For H5C9SClO (P-1), find the strain along [100] under uniaxial stress at which the volume per atom comes to 10.91 Å³ within 0.01 Å³. Each run is a calculation with rVV10 in the unnamed code. Results can be obtained for -1.5, -0.75, 0, +0.75 and +1.5 %, and for no other settings.

A first calculation at +0.75 % yields 10.98 Å³. The value so far is too high. Since stretching a crystal usually gives it more volume, the next setting is 0 %, which gives 10.95 Å³.

Next comes -0.75 %, the available setting nearest to -1.00 %, where a straight line through the last two runs reaches the target. It gives 10.91 Å³. Since this lies within the tolerance of the target value, no further runs are needed.